For BP (wurtzite), the task is to find the biaxial strain in the (0001) plane at which the in-plane stress equals -5.09 GPa to within 0.50 GPa. The runs below are r2SCAN calculations done in VASP 6.6.1. Calculations are available at -1, -0.5, +0.5 and +1 % and at no other settings.

We start at +1 %. This gives 4.65 GPa. To correct a value that is too high, we use the fact that more stretching needs more tensile stress. This leads to +0.5 %, and the run gives 2.38 GPa. A straight line through the last two runs reaches the target at about -1.15 %. The nearest available setting is -1 %, which gives -5.07 GPa. This meets the tolerance, and the search finishes.